### Screening of crystals of two elements for transverse speed of sound

Among 12 crystals of two elements, a crystal with a transverse speed of sound of 2.3 km/s within 0.1 km/s is sought. The transverse speed of sound is obtained for one candidate after another from PBEsol calculations in SIESTA.

The candidates and their volume per atom, as obtained in earlier calculations, are listed in the table below.

| candidate | structure | volume per atom (Å³) |
|---|---|---|
| NaIn3 | Cu3Au type | 25.09 |
| BaPb2 | CdI2 type | 36.67 |
| HfO2 | I4_1/amd | 13.88 |
| GaRu3 | Cu3Au type | 13.68 |
| LiAu3 | Cu3Au type | 15.91 |
| TaW | CsCl type | 16.58 |
| YTl3 | Cu3Au type | 25.67 |
| LiBi | P4/mmm | 23.57 |
| Al3Cu | Cu3Au type | 14.63 |
| YSb | rock salt | 28.68 |
| ScIn3 | Cu3Au type | 22.19 |
| WO3 | P4/nmm | 13.94 |

The selection relies on a trend seen in earlier results for crystals of two elements: those with a larger volume per atom mostly have a lower transverse speed of sound.

Starting with LiAu3, the calculation yields a transverse speed of sound of 1.5 km/s.

To raise the result, the next crystal has a smaller volume per atom: GaRu3, at 13.68 Å³. Its calculation gives 2.2 km/s.

The crystal sought has thus been found after two runs.